Tuning the volume per atom of MgZnO2 (P3m1) by biaxial strain in the (0001) plane

We seek the biaxial strain in the (0001) plane for which the volume per atom of MgZnO2 (P3m1) equals 12.892 Å³ within 0.006 Å³. The calculations are done with RPBE using SIESTA. Calculations could be carried out at 0, +0.8, +1.6 and +2.4 % and at no other settings.

Run one is at 0 %, with a result of 12.785 Å³. The result so far is too low. It is known that stretching a crystal usually gives it more volume. The next run therefore uses +0.8 %. It gives 12.864 Å³. The last step went the right way but not far enough. The next run is at +1.6 %, further on. It gives 12.896 Å³. This value meets the target of 12.892 Å³ within the tolerance. The search is complete. The exact target of 12.892 Å³ would lie at roughly +1.500 %, by interpolation between the runs.

The following table repeats each run from the text above in sequence.

\begin{tabular}{lr}
\hline
strain (\%) & volume per atom (Å³) \\
\hline
0 & 12.785 \\
0.8 & 12.864 \\
1.6 & 12.896 \\
\hline
\end{tabular}